For AlB2N3 (Cm), the band gap depends on the pressure. We look for the setting that gives 2.14 eV, within 0.01 eV, using rev-vdW-DF2 in Quantum ESPRESSO 7.5. The choice is restricted. Runs are possible at 0, 1.5, 3 and 4.5 GPa, and not at values in between.

At 0 GPa, the starting point, the value comes out as 2.12 eV.

The opening run, at one extreme of the settings, fell short of the target. Because of this, only settings on one side are left. We try 1.5 GPa next and obtain 2.14 eV.

This meets the target of 2.14 eV within the tolerance. The search took two runs.